The question here is at which biaxial strain in the (111) plane the maximum zone-centre phonon frequency without LO shift of CaS (rock salt) reaches 211 cm⁻¹, within 1 cm⁻¹. We answer it with PBE calculations in SIESTA. Runs can be done at -1.2, 0, +1.2 and +2.4 %, but not at any setting in between or beyond.

The search begins at 0 %, with a result of 218 cm⁻¹. That is too high, and one run does not show which way to go, so a second run is made at −1.2 %. It gives 226 cm⁻¹. A straight line through the last two runs reaches the target at about +1.1 %. The nearest available setting is +1.2 %, which gives 211 cm⁻¹. That falls close enough to 211 cm⁻¹, and the search is done.